This section finds the thickness of a film with (10-10) faces that gives CdTe (wurtzite) a band gap of 2.5 eV. The tolerance is 0.1 eV. HSE06@PBE calculations in GPAW are used. All structures had first been relaxed using PBEsol. The available settings are 4, 7.9, 11.9 and 15.8 Å. No other settings can be run.

The search begins at 15.8 Å, which gives 1.8 eV. The search started at an end of the range. That result is too low. The remaining settings all lie on one side. We run 11.9 Å next and obtain 2.0 eV. We go further in the same direction, to 7.9 Å. The result is 2.1 eV. The step helped but was not enough. A run further on, at 4 Å, gives 2.5 eV. This value is within the tolerance of the target. The search took four runs in total.